### Screening crystals that contain tin for a chosen bulk modulus

The task is to find which of 9 crystals that contain tin has a bulk modulus of 104 GPa, within 2 GPa. The bulk modulus is calculated for one candidate at a time, with SevenNet-l3i5 in SevenNet.

For each candidate, the formation energy is already known from previous calculations. The table collects these values.

```
candidate          formation energy (eV/atom)
Ni3Sn2Sb (P6/mmm)                     -0.1872
Hf2SiSnO8 (Pmmn)                      -2.7324
Si5Ge6Sn (Cm)                          0.0363
Si7Sn5 (P3m1)                          0.1808
Ca2ZrSnO6 (Pm)                        -2.6181
ZrTiSn2O6 (R3m)                       -2.3275
MgSnN2 (P3m1)                         -0.2844
Mg2SnS3 (Immm)                        -1.0057
In2SnTe (I-42d)                       -0.1491
```

Within crystals that contain tin, the bulk modulus is mostly lower where the formation energy is higher. This rule from earlier results directs the search.

Candidate 1 is Mg2SnS3, with a bulk modulus of 59 GPa.

This result is too low. A crystal with a lower formation energy is therefore next. This is Ca2ZrSnO6, with a formation energy of -2.6181 eV/atom. It gives 116 GPa.

A linear estimate gives about -2.2786 eV/atom for the formation energy. Among the remaining crystals, ZrTiSn2O6 at -2.3275 eV/atom is nearest. It gives 105 GPa.

The tolerance is met. The search ends after three runs.